Target: a Fermi velocity of 2.639 ×10⁵ m/s for MnS (NiAs type), within 0.007 ×10⁵ m/s. I vary the biaxial strain in the (10-10) plane and calculate with LDA, using CP2K. I can only run the calculation at -1, -0.5, 0, +0.5 and +1 %.

I start at +0.5 %. It gives 2.675 ×10⁵ m/s. Above the target. To find the direction, I add a run at -0.5 %. It gives 2.763 ×10⁵ m/s. The last two points, joined by a straight line, put the target near +0.91 %. Closest available: +1 %. It gives 2.640 ×10⁵ m/s. That is within the tolerance, so I stop here.